The question taken up next concerns SnBi2Te4 (I-4m2): which strain along [001] under uniaxial stress gives it a uniaxial stress of −0.72 GPa, to within 0.07 GPa? It is settled by calculations with MACE-MPA-0 in MACE 0.3.16. Calculations are available at -1, -0.5, +0.5 and +1 % and at no other settings.

A first calculation is made at +0.5 % and returns 0.35 GPa.

It is known that more stretching needs more tensile stress. Given a value that is too high, the search turns to −1 %, where the result is −0.76 GPa. With this result inside the tolerance, the search stops here, having taken two runs.